We searched 11 crystals that contain lead for a shear modulus of 79 GPa (within 3 GPa). The shear modulus of each candidate was computed in turn with PW91 in SIESTA 5.4.2. Earlier calculations give the mean nearest-neighbour distance for every candidate, as summarised in the following table.

| candidate | mean nearest-neighbour distance (Å) |
|---|---|
| PbZrO3 (cubic perovskite) | 2.265 |
| Ba2SnPbO6 (P4/mmm) | 2.295 |
| PbTiO3 (cubic perovskite) | 2.146 |
| SnPbO3 (cubic perovskite) | 2.249 |
| Pt3Pb (Cu3Au type) | 2.935 |
| Ge2PbC (P-6m2) | 2.225 |
| PbSe (rock salt) | 3.124 |
| Si2PbC3 (P3m1) | 1.949 |
| SrTi2PbO6 (Fm-3m) | 2.138 |
| Li2MgPb (P6_3/mmc) | 2.885 |
| HfPbO3 (cubic perovskite) | 2.250 |

Earlier work on crystals that contain lead shows that their mean nearest-neighbour distance and shear modulus mostly move in opposite directions: a larger mean nearest-neighbour distance tends to mean a lower shear modulus. This informs our choice. Calculating SrTi2PbO6 first, we find a shear modulus of 108 GPa. This is too high, so we turn to a crystal with a larger mean nearest-neighbour distance: Ba2SnPbO6, whose mean nearest-neighbour distance is 2.295 Å. It gives 73 GPa. A linear estimate from the two latest results points to a mean nearest-neighbour distance around 2.268 Å, and PbZrO3 (2.265 Å) is the nearest candidate still left. It gives 78 GPa. That result lies within the tolerance, which makes this crystal the one sought. The search took three runs in total.